To find which of 10 crystals of space group P4/nmm has a minimum direct gap of 3.85 eV, within 0.10 eV, we run r2SCAN+rVV10 calculations in VASP on one candidate at a time. The structures themselves were relaxed with r2SCAN+D3(BJ), not with the method used for the values. Each candidate's mean atomic mass is already available:

```
candidate,mean atomic mass (u)
Bi2Se2O,118.4
Bi2Te2O,137.8
LaIO,93.9
BaSnF4,55.3
LuBiS2O,92.8
Bi2S2O,99.6
SrPbBr4,102.4
SrCaBr4,74.6
PCl5,34.7
SrSnBr4,87.7
```

Earlier results for crystals of space group P4/nmm show that those with a higher mean atomic mass mostly have a smaller minimum direct gap. We use this to guide the choice.

The first candidate is Bi2Se2O, with a minimum direct gap of 0.97 eV.

This lies below the target. A crystal with a lower mean atomic mass comes next, namely BaSnF4 (55.3 u), and the result is 3.90 eV.

This crystal meets the target within the tolerance, and the search ends after two runs.